Among 9 crystals that contain lead, a crystal with a Debye temperature of 90 K, within 10 K, is sought. Each candidate is calculated in turn with PET-OMat-S using UPET.

The table lists the volume per atom of the candidates, as obtained in earlier calculations.

```
candidate    structure  volume per atom (Å³)
CdCu2PbTeS3         Cm                24.671
Ti2MnPbO6           R3                12.103
Ti2SnPbO6        Fm-3m                12.421
Ge3Pb           P6_3mc                28.662
InPb              R-3m                29.983
Sc2SiPb         Pmn2_1                22.084
CaPbH4          Pmn2_1                13.115
MgPbTeSe          P3m1                37.564
Pb4Se3S          Pm-3m                29.296
```

Earlier results for crystals that contain lead show that a larger volume per atom mostly comes with a lower Debye temperature. This trend guides the choice of candidates.

1. The calculation for Ti2SnPbO6, chosen first, gives a Debye temperature of 505 K.
2. Since the value exceeds the target, a crystal with a larger volume per atom is chosen next. This is MgPbTeSe, at 37.564 Å³, which gives 73 K.
3. With the result too low, the search turns to a smaller volume per atom. InPb, with 29.983 Å³, gives 93 K.

This crystal therefore meets the criterion, and the search stops after three runs.